Which of 14 crystals of space group Cm has a transverse speed of sound of 3.354 km/s, within 0.100 km/s? Candidates are calculated one at a time with PBEsol in Quantum ESPRESSO 7.5. Previous calculations give these volumes per atom for the candidates.

<table>
<tr><th>candidate</th><th>volume per atom (Å³)</th></tr>
<tr><td>Li4SiGeO6</td><td>10.2</td></tr>
<tr><td>BaSrHN</td><td>20.5</td></tr>
<tr><td>AlIn2AsP2</td><td>24.4</td></tr>
<tr><td>Mg6SbAs3</td><td>22.2</td></tr>
<tr><td>GaAlN2</td><td>10.9</td></tr>
<tr><td>AlB3N4</td><td>7.0</td></tr>
<tr><td>AlGa2P2N</td><td>16.7</td></tr>
<tr><td>MgZnO2</td><td>11.8</td></tr>
<tr><td>In3SbAsP</td><td>29.1</td></tr>
<tr><td>Cd2TeS</td><td>29.3</td></tr>
<tr><td>Zn3CdO4</td><td>12.8</td></tr>
<tr><td>MgTaVO6</td><td>11.6</td></tr>
<tr><td>ZnCd3Se4</td><td>26.7</td></tr>
<tr><td>YSc2AlN4</td><td>11.4</td></tr>
</table>

Earlier results for crystals of space group Cm show that those with a larger volume per atom mostly have a lower transverse speed of sound. This guides the choice among the candidates.

First candidate: YSc2AlN4, with a transverse speed of sound of 5.058 km/s. Too high. Next is BaSrHN, which has a larger volume per atom (20.5 Å³), giving 2.174 km/s. A linear estimate from the last two results places the target near a volume per atom of 16.8 Å³. The closest remaining candidate is AlGa2P2N (16.7 Å³), which gives 3.862 km/s. Ending the search at this point. The runs made so far, read together with the search rule, place the volume per atom of the wanted crystal between 16.7 Å³ and 20.5 Å³. No candidate left untried has a volume per atom in that interval. The nearest we came was AlGa2P2N's value of 3.862 km/s.